The question is at which biaxial strain in the (001) plane the strain normal to the plane of RuSb2 (Pnnm) reaches 1.1 %, within 0.1 %. I approached it with PET-OMat-S+D3(BJ) calculations in UPET 0.3.1. Runs are possible at -2, -1, +1 and +2 % and at no other settings.

At +2 %, the calculation gives -1.1 %. At this point the result is too low. It is known that a crystal that is stretched in a plane usually gets thinner across it, so the search moves to -1 %. This gives 0.5 %. Drawing a straight line through the two most recent points puts the target near -2.1 %, so the next run is at -2 %, the closest setting available, and it yields 1.1 %. This agrees with 1.1 % within the tolerance, so no further runs are needed.